Among 13 crystals of space group P-43m that contain selenium, a crystal with a band gap of 3.76 eV ± 0.10 eV is sought. Candidates are calculated one after another using VASP at the HSE06 level. The geometries were taken from an earlier relaxation with r2SCAN. The table below lists the candidates together with their mean atomic mass, which is available beforehand.

| candidate | mean atomic mass (u) |
|---|---|
| Be3CdSe4 | 56.92 |
| Mg3BeSe4 | 49.73 |
| Zn3BeSe4 | 65.13 |
| Cd4Te3Se | 113.93 |
| Cu3AsSe4 | 72.68 |
| Hg4Se3S | 133.92 |
| Mg4TeSe3 | 57.72 |
| Cd4Se3S | 89.83 |
| Y4Sb2Se3 | 92.90 |
| BeCd3Se4 | 82.77 |
| Zn4Se3S | 66.31 |
| Zn4SeS3 | 54.58 |
| Cu3PSe4 | 67.19 |

Earlier results for crystals of space group P-43m that contain selenium show that those with a higher mean atomic mass mostly have a smaller band gap. This is used to guide the choice of candidates.

A first calculation for BeCd3Se4 gave a band gap of 2.09 eV. Being below the target, the result points to a lower mean atomic mass. For Zn4SeS3 (mean atomic mass 54.58 u), the calculation gave 3.04 eV. To bring the value up, the next pick had a lower mean atomic mass. It was Mg3BeSe4, whose mean atomic mass was 49.73 u, and the result was 3.71 eV. The result lies within the tolerance, and the crystal is taken as the one that was looked for.